Which biaxial strain in the (0001) plane brings the density of CrMoCN (P3m1) to 8.138 g/cm³, within 0.020 g/cm³? Calculations with PBEsol, done in Quantum ESPRESSO, settle this. Runs are possible only at -2, -1, 0, +1 and +2 %.

Start at 0 %. The run gives 8.001 g/cm³.

The value so far is too low. Since stretching a crystal usually lowers its density, the next setting is -1 %. It gives 8.124 g/cm³.

This lies within the tolerance. The search is complete after two runs.